This section determines, by PBE calculations in Quantum ESPRESSO 7.5, the biaxial strain in the (0001) plane that brings the minimum direct gap of BaSr2P2O8 (R-3m) to 5.27 eV with a tolerance of 0.02 eV. Runs may be carried out at 0, +1.5, +3 and +4.5 %, and at no other settings.

The search begins at 0 %, where the value is 5.55 eV. Next is +3 %, which gives 5.27 eV. It was chosen because the first run, at an extreme of the range, gave a value above the target, so only one side of the range was left to search. The target is reached to within tolerance, and the search ends.